Using r2SCAN+rVV10 in VASP 6.6.1, we search for the share of P replaced by As that gives Ga3P2N (Cmc2_1) a band gap of 1.74 eV, within 0.02 eV. All structures used here had first been relaxed with PBEsol. The choice is limited to 0, 25, 50, 75 and 100 %, because runs were possible only at these settings.

The search begins at 50 %, and the result there is 1.68 eV. Too low so far, and with only one run the direction is not known. A second run at 75 % gives 1.39 eV. The value moved further from the target, so 0 %, on the opposite side, is tried next and gives 1.86 eV. A linear estimate from the last two runs puts the target at about 19 %, so the next run is at 25 %, the nearest setting available. It gives 1.79 eV. Both 25 % and 50 % miss the target of 1.74 eV, one from above and one from below, and no setting lies between them. The closer one is 25 %, which gave 1.79 eV. Drawing a straight line between the two results gives about 36 % for the target.